Finding the share of Si replaced by Ge at which Si5SnC6 (Cm) reaches a given band gap

Using SCAN in VASP, we search for the share of Si replaced by Ge at which the band gap of Si5SnC6 (Cm) lies within 0.02 eV of 1.65 eV. We start from structures that had already been relaxed with r2SCAN. In this exercise the calculations can be carried out only at the settings 0, 20, 60, 80 and 100 %, so the answer must be chosen from among these values.

Starting at 80 %, we find 1.53 eV. Because the value is too low and one point fixes no direction, we take a second point at 60 %, where we find 1.43 eV. We went the wrong way, so we now calculate at 100 %, on the opposite side, and get 1.65 eV. That is close enough to 1.65 eV to meet the tolerance, and the search is therefore finished.